For Mo2Se3S (single layer), runs with LDA in SIESTA 5.4.2 were used to locate the biaxial strain in its plane that gives a mean nearest-neighbour distance of 2.460 Å ± 0.001 Å. The search is restricted to the computed settings, namely -1.6, -0.8, 0, +0.8 and +1.6 %.

Starting at 0 %, the value obtained is 2.455 Å. As stretching a crystal usually moves its atoms apart, and the value obtained so far was too low, the search continued with +1.6 %. The result was 2.466 Å. On a straight line through the last two results, the target lies at approximately +0.73 %. At +0.8 %, the closest available setting, the value is 2.460 Å. This value lies within the tolerance of the target, and the search stops after three runs.